The density across crystals that contain fluorine and the search for a desired value

Calculations with VASP, using PBE, are performed candidate by candidate in order to find which of 9 crystals that contain fluorine has a density of 3.777 g/cm³, within 0.100 g/cm³. For each candidate, the mean atomic mass is available beforehand, as shown below.

```json
[
  {"candidate": "ScZnF2", "structure": "P4/mmm", "mean atomic mass (u)": 37.1},
  {"candidate": "PdGeF4", "structure": "F-43m", "mean atomic mass (u)": 42.5},
  {"candidate": "CaF", "structure": "wurtzite", "mean atomic mass (u)": 29.5},
  {"candidate": "KMgF3", "structure": "P4/mmm", "mean atomic mass (u)": 24.1},
  {"candidate": "SiF7", "structure": "P-43m", "mean atomic mass (u)": 20.1},
  {"candidate": "Tb2PbF", "structure": "P6/mmm", "mean atomic mass (u)": 136.0},
  {"candidate": "NbAlF3", "structure": "cubic perovskite", "mean atomic mass (u)": 35.4},
  {"candidate": "WCl2F4", "structure": "P-4m2", "mean atomic mass (u)": 47.2},
  {"candidate": "Y2Si2F", "structure": "I4/mmm", "mean atomic mass (u)": 50.6}
]
```

The choice is guided by earlier results for crystals that contain fluorine, in which the density is mostly higher where the mean atomic mass is higher.

We begin with WCl2F4, which gives 5.475 g/cm³. The next candidate, SiF7, has a lower mean atomic mass, namely 20.1 u, since the last result was too high. Its value is 1.686 g/cm³. A straight line through the last two results puts the target at a mean atomic mass of about 35.1 u. Of the remaining candidates, NbAlF3 comes nearest (35.4 u), and it gives 3.756 g/cm³. This is the crystal that was looked for, and no further candidates need be examined.